# Finding the biaxial strain in the (001) plane that gives CaHBr (P4/nmm) a chosen minimum optical phonon frequency

Using PBE+D3(BJ) in VASP 6.6.1, we search for the biaxial strain in the (001) plane at which the minimum optical phonon frequency of CaHBr (P4/nmm) comes to 89 cm⁻¹, allowing a deviation of 1 cm⁻¹. The setting must come from the list -1, 0, +1 and +2 %, as these are the only values at which a run is possible.

At -1 %, the starting point, the calculation yields 83 cm⁻¹. An extreme setting starts the search, and its result falls short of the target. This leaves candidates on one side only. Among them, 0 % comes next and gives 86 cm⁻¹. A linear estimate from the last two runs places the target near +1.0 %. We run at +1 %, the closest available setting, and obtain 89 cm⁻¹. The result is close enough to the target of 89 cm⁻¹, so no further run is needed.